This search concerns SnAs (rock salt): which share of As replaced by Sb brings its density to 6.91 g/cm³, within 0.01 g/cm³? Each run is a calculation with PBEsol in VASP. Runs can be carried out at the following settings only: 0, 25, 50, 75 and 100 %.

The search begins at 100 %, with a result of 7.08 g/cm³. Since the first run was made at an extreme setting and returned a value that was too high, the search can continue in one direction only. The next run used 75 % and gave 7.02 g/cm³. Drawing a straight line through the last two results places the target at about 29 %. The run is made at 25 %, the nearest setting, and gives 6.91 g/cm³. This is within the tolerance, and the search ends here.